Finding the biaxial strain in the (010) plane that gives Ga2InSbP2 (Imm2) a chosen density

In this example we want to find the biaxial strain in the (010) plane at which the density of Ga2InSbP2 (Imm2) comes to 4.93 g/cm³, within 0.01 g/cm³. We answer this with calculations using PBEsol in VASP 6.6.1. Only 0, +0.5, +1 and +1.5 % are available as settings for the runs, and any answer must be chosen from among them.

Our first calculation, at +0.5 %, yields 4.96 g/cm³. Since the result so far is too high and since stretching a crystal usually lowers its density, the sensible next step is +1.5 %. Running it gives 4.89 g/cm³. A straight line through the last two runs reaches the target at about +0.93 %. The nearest setting available is +1 %, and it gives 4.93 g/cm³. That result is close enough to the target, 4.93 g/cm³, and the search ends after three runs.